**Selecting from crystals with the rock-salt structure by melting point**

PBEsol calculations in Quantum ESPRESSO, one candidate at a time, are used to find which of 8 crystals with the rock-salt structure reaches a melting point of 1267.55 K within 50.00 K. Melting points come from a machine-learned potential, with a correction to PBEsol. Earlier calculations give the Debye temperature of each candidate:

```
candidate  elastic Debye temperature (K)
BaSe                               213.5
BaS                                253.9
SnTe                               228.7
PbS                                229.4
CaS                                463.6
PbTe                               185.8
SrSe                               267.2
PbSe                               207.0
```

Guided by earlier results, in which crystals with the rock-salt structure with a higher Debye temperature mostly show a higher melting point, the search proceeds accordingly.

First, CaS is calculated: 2488.76 K.

Since the value lies above the target, we turn to SrSe, whose Debye temperature is lower at 267.2 K. It gives 2344.43 K.

To lower the result, the next candidate has a lower Debye temperature: PbTe at 185.8 K, yielding 1153.77 K.

Linear estimation suggests a Debye temperature of about 193.6 K. Among those left, PbSe (207.0 K) is closest, with a result of 1273.67 K.

This crystal fulfils the requirement, and the search is complete after four runs.